### Crystals of three elements with a prescribed effective hole mass

Which of 10 crystals of three elements reaches an effective hole mass of 0.63 mₑ, within 0.04 mₑ? Each candidate is calculated in turn with r2SCAN+rVV10 in VASP 6.6.1.

The minimum direct gap of each candidate, known from earlier calculations, is listed below.

| candidate | structure | minimum direct gap (eV) |
|---|---|---|
| ZnSnTe2 | P-6m2 | 1.134 |
| TaBiC2 | P6_3mc | 1.634 |
| SnPbCl4 | R-3m | 2.996 |
| ScSbSe3 | R3m | 1.102 |
| Au4BrN | P-43m | 1.248 |
| MoH3F3 | R3m | 3.443 |
| WMoSe4 | Pmma | 1.335 |
| Mg2TeS | P-4m2 | 2.217 |
| Al2SeS | P-6m2 | 2.679 |
| GeSnSe2 | Pm | 1.038 |

The choice is guided by earlier results for crystals of three elements, in which the effective hole mass is mostly larger where the minimum direct gap is larger.

The calculation for TaBiC2, taken first, yields 0.47 mₑ.

Since the result is too low, Mg2TeS is taken next, with its larger minimum direct gap of 2.217 eV. It gives 0.60 mₑ.

The crystal sought is thus found, its value meeting the target of 0.63 mₑ within the tolerance.